The task is to find, among 12 crystals of space group P2_1/c, one whose minimum direct gap is 1.369 eV to within 0.100 eV. Each candidate is calculated in turn with PBE in VASP. The structures used here had already been relaxed with another method, PBEsol. We do know one thing in advance: the mean atomic mass of each candidate, listed below.

| candidate | mean atomic mass (u) |
|---|---|
| LiNbO3 | 30 |
| La2ScInO6 | 53 |
| PdPtSe2S2 | 87 |
| TiSnPb2O6 | 68 |
| SrSiN2 | 36 |
| TaIrO4 | 73 |
| ZrSe2 | 83 |
| CdP4 | 47 |
| Sr2ZnWO6 | 52 |
| ZrS2 | 52 |
| ZrO2 | 41 |
| WO3 | 58 |

Among crystals of space group P2_1/c, a higher mean atomic mass has mostly gone with a smaller minimum direct gap in earlier results. This tells us where to look first. For SrSiN2, our first candidate, the calculation gives 3.145 eV. The result is above the target, so the next candidate should have a higher mean atomic mass. We take WO3, whose mean atomic mass is 58 u, and get 1.685 eV. A straight line through the last two results puts the target at a mean atomic mass of about 63 u. Of the candidates left, TiSnPb2O6 comes nearest, with 68 u, and it gives 1.532 eV. The linear estimate gives a mean atomic mass of about 79 u. The nearest candidate left is ZrSe2, whose mean atomic mass is 83 u, and its result is 0.576 eV. Fitting a straight line through the last two points, we aim for a mean atomic mass of about 71 u. That leads us to TaIrO4 (73 u), which gives 0.799 eV. After five runs, the search ends without a match. The results so far, together with the rule that guided the search, place the wanted crystal at a mean atomic mass between 68 u and 73 u, but none of the untried candidates falls in that range. The closest result was that of TiSnPb2O6, at 1.532 eV.